## Adjusting share of Cs replaced by Rb to reach a set maximum zone-centre vibration frequency for Cs2IBr (P4/mmm)

Calculations with PBEsol in VASP serve to determine the share of Cs replaced by Rb at which Cs2IBr (P4/mmm) reaches a maximum zone-centre vibration frequency of 79.0 cm⁻¹, within 0.1 cm⁻¹. The accessible settings are limited to 0, 25, 50, 75 and 100 %, and no intermediate values can be run.

Starting at 50 %, the result is 81.5 cm⁻¹.

This is too high, and one run does not show which way to go, so a second run is made at 100 %. It gives 92.5 cm⁻¹.

Wrong direction. At 25 %, on the other side, the result is 79.0 cm⁻¹.

Here the result falls within the tolerance, which concludes the search.

The table below gives every run from this study in the order it was carried out.

```
share replaced (%)  max. vibration at Γ (cm⁻¹)
50                                        81.5
100                                       92.5
25                                        79.0
```